Goal: the share of Co replaced by Ir at which TiAlCoRu (F-43m) has a density of 8.72 g/cm³, within 0.20 g/cm³. Calculations with PBEsol in the unnamed code. Runs are possible only at 0, 33.3, 66.7 and 100 %.

Beginning at 100 %: 11.12 g/cm³. Value too high at the extreme setting of the first run. That leaves settings on one side only. Next: 33.3 %, giving 8.83 g/cm³. That meets the target of 8.72 g/cm³ within tolerance after two runs. Search complete.